**Identification of a crystal with a prescribed work function among films that contain silicon**

Which of 16 films that contain silicon has a work function of 3.085 eV, within 0.040 eV, is examined here with PBEsol in VASP, the work function being calculated for one candidate at a time. The mean nearest-neighbour distance of each candidate, known from earlier calculations, is listed in the following table.

| candidate | crystal structure | film | mean nearest-neighbour distance (Å) |
|---|---|---|---|
| NiSi2(111) | fluorite | 12.4 Å | 2.315 |
| ReSi(001) | P2_13 | 9.5 Å | 2.435 |
| Ti2Ni2SiGe(100) | Pmn2_1 | 3.7 Å | 2.361 |
| TiSi(10-10) | NiAs type | 11.8 Å | 2.512 |
| Ba2Sr3Si10(11-20) | – | 10 Å, Ba at the surface | 2.658 |
| CoSi2(111) | fluorite | 18.4 Å | 2.291 |
| NbSi3C4(11-20) | P3m1 | 4.7 Å | 1.850 |
| PtSi(010) | Pnma | 10.8 Å | 2.382 |
| Ti2Pt2SiGe(11-20) | R3m | 4.2 Å | 2.432 |
| TiPtSi2(010) | Pmn2_1 | 11.2 Å | 2.497 |
| Ni2SiGe(010) | P2_1/m | 8.5 Å | 2.267 |
| Ni3Si(111) | Cu3Au type | 8.0 Å | 2.418 |
| CoPdSi2(001) | P2_1 | 9.2 Å | 2.331 |
| LuOs2Si2(100) | I4/mmm | 8.2 Å | 2.497 |
| CoNiSi(100) | Pnma | 9.8 Å | 2.277 |
| TiSiGe(010) | Fdd2 | 6.5 Å | 2.591 |

Among films that contain silicon, a larger mean nearest-neighbour distance has been found in earlier results to go mostly with a smaller work function, and the selection was guided accordingly. The first candidate is PtSi(010), for which a work function of 4.986 eV is obtained. To lower the result, a crystal with a larger mean nearest-neighbour distance is selected: Ba2Sr3Si10(11-20) (2.658 Å). Its calculation yields 3.093 eV. This crystal meets the target within the tolerance and is thus the one being looked for.